### Matching a target density within a set of crystals of space group P-3m1

Which of 12 crystals of space group P-3m1 has a density of 3.5 g/cm³, within 0.4 g/cm³? The density is calculated with r2SCAN in VASP for one candidate at a time.

The mean atomic mass of each candidate is already known:

```
candidate  mean atomic mass (u)
AuPd                        152
Cs4PdPtC4                    88
Rb2AgI3                     110
Pb2SeS                      131
PtRu4                       120
NiCuSb2                      91
YSc5N6                       33
WMoN2                        77
CaMg2Sb2                     66
HfTi2N3                      53
Pb3SeS2                     127
NaLi2LaP2                    40
```

Among crystals of space group P-3m1, a higher mean atomic mass mostly goes with a higher density, according to earlier results. The search uses this. The search begins with AuPd, which gives 15.4 g/cm³. Above target. NaLi2LaP2, whose mean atomic mass is lower at 40 u, gives 3.5 g/cm³. This crystal is the one sought. Search complete.